# Selection of a crystal by ionisation energy from sheets that contain bismuth

Which of 13 sheets that contain bismuth has an ionisation energy of 6.19 eV, within 0.05 eV? We calculated the ionisation energy with r2SCAN+D3(BJ) in the unnamed plane-wave code, one candidate at a time.

Values of the band gap from earlier calculations are collected for all candidates in the following table.

```
candidate                  form  band gap (eV)
LuBiS2O            single layer          0.988
AgBiP2Se6              2 layers          1.805
BiSbTeSe2  parallel, Se over Se          1.033
BiSb5Te9           single layer          0.943
Bi2Se3             single layer          1.499
Bi2TeSe2           single layer          1.484
Bi2S2O             single layer          1.153
SiBiTe3            single layer          1.741
GeBiTe3                4 layers          0.768
BiBrO                  3 layers          2.629
BiSe2                  3 layers          1.094
Bi2Sb4Te9          single layer          0.987
Bi5SbTe9           single layer          1.135
```

Earlier results for sheets that contain bismuth show that those with a larger band gap mostly have a higher ionisation energy. This trend was used to guide the choice among the candidates. The first candidate, BiSbTeSe2, gives an ionisation energy of 5.69 eV. As the result falls short of the target, we turned to a crystal with a larger band gap, namely Bi2TeSe2 (1.484 eV), which yields 6.16 eV. As this value matches the target within the tolerance, the search ends with this crystal, after two runs in total.